**Tuning the volume per atom of MnSnO3 (R-3) by pressure**

At which pressure does the volume per atom of MnSnO3 (R-3) reach 11.745 Å³, within 0.040 Å³? Calculations with PBEsol in GPAW answer this. Calculations can be done at 0, 3, 6, 9 and 12 GPa and at no other setting.

A first calculation at 0 GPa yields 11.963 Å³.

It is known that pressure lowers the volume per atom. With the current value too high, the search continues at 6 GPa, which yields 11.537 Å³.

The last two runs, joined by a straight line, point to about 3.1 GPa. At 3 GPa, the nearest setting available, the result is 11.741 Å³.

With this value the target of 11.745 Å³ is met, and no further run is needed.